At which strain along [010] under uniaxial stress does the volume per atom of La4Cu2AgAuSe8 (P2) reach 23.53 Å³, within 0.02 Å³? Calculations with PBEsol in VASP are used to find out. Runs can be performed at -3, -1.5, 0, +1.5 and +3 % and at no other settings.

At −3 %, the starting point, the result is 23.21 Å³. It is established that stretching a crystal usually gives it more volume. With the value so far too low, the search continues at −1.5 %. The result is 23.31 Å³. A straight line through the last two runs reaches the target at about +1.8 %. The nearest available setting is +1.5 %, which gives 23.52 Å³. The target was 23.53 Å³. This result is within the tolerance, so no further run is needed.